Share of Cd replaced by Au required for a given lattice parameter a of Cd3Ni (Cu3Au type)

This section determines, by PBEsol calculations in VASP, the share of Cd replaced by Au that brings the lattice parameter a of Cd3Ni (Cu3Au type) to 4.087 Å within 0.002 Å. Only the settings 0, 4.17, 8.33 and 16.67 % can be computed.

A first calculation at 8.33 % returns 4.080 Å. Too low. With one point the direction is undetermined, so the next run is at 0 %: 4.095 Å.

A straight line through the last two runs reaches the target at about 4.4 %. The nearest available setting is 4.17 %, which gives 4.086 Å. With this result the target of 4.087 Å is reached within the tolerance, and the search stops.